## Selecting from crystals of four elements by band gap

One at a time, 10 crystals of four elements are calculated with PBE in Quantum ESPRESSO 7.5 until one has a band gap of 4.7 eV, within 0.1 eV. Earlier calculations give the formation energy of each candidate:

```
candidate    structure  formation energy (eV/atom)
MnFe2CoB2           Cm                     -0.3070
YAlIn2N4         I-42m                     -0.6216
Al4Bi3AsO12        R3m                     -2.0129
CsScSO            Pmm2                     -1.9862
LiCrC2O6           R32                     -1.6069
Cs2BaPbI6       P4/mmm                     -1.4595
Sc5AlIn2N8        P3m1                     -1.1690
SrTi2PbO6         Pmm2                     -2.7381
LuAlSi2O7         C2/m                     -3.0329
Sr2Au3Sb3O8        R32                     -1.0220
```

For crystals of four elements, earlier results link a higher formation energy to lower values of band gap in most cases, which guides the choice of candidate.

For Cs2BaPbI6, the first candidate, the band gap is 2.0 eV. Too low. Moving to a lower formation energy, the next candidate is LuAlSi2O7 (-3.0329 eV/atom), which yields 4.7 eV. The search therefore ends here with the crystal sought.